Among 11 crystals that contain zirconium, I searched for an elastic constant C11 of 165 GPa within 20 GPa, running r2SCAN in the unnamed plane-wave code for one candidate at a time.

Each candidate already has a calculated mean nearest-neighbour distance from earlier work. These are the values:

\begin{tabular}{lr}
\hline
candidate & mean nearest-neighbour distance (Å) \\
\hline
ZrVC2 (P-6m2) & 2.1338 \\
ZrV3N4 (Pm-3m) & 2.1288 \\
ZrHf2NbN4 (I-4m2) & 2.2297 \\
Zr3TaC4 (Pm-3m) & 2.3199 \\
ZrHfS4 (I-4m2) & 2.5274 \\
ZrTe (NiAs type) & 2.9312 \\
ZrO2 (fluorite) & 2.2037 \\
Zr2NbCN2 (P3m1) & 2.2550 \\
ZrCu (CsCl type) & 2.8253 \\
ZrNbSi2 (R-3m) & 2.6096 \\
MgZr2As3Cl (P4/mmm) & 2.6592 \\
\hline
\end{tabular}

Earlier results for crystals that contain zirconium show that those with a larger mean nearest-neighbour distance mostly have a lower elastic constant C11. That guides the choice here.

I started with ZrHfS4. Result: 203 GPa. That is above target. Next is ZrNbSi2, with a larger mean nearest-neighbour distance of 2.6096 Å. Result: 212 GPa. ZrNbSi2 breaks the expected trend, which shows that mean nearest-neighbour distance does not account for everything. Since the value is too high, a larger mean nearest-neighbour distance is needed. MgZr2As3Cl, with 2.6592 Å, gives 150 GPa. This crystal meets the target within the tolerance. Total: three runs.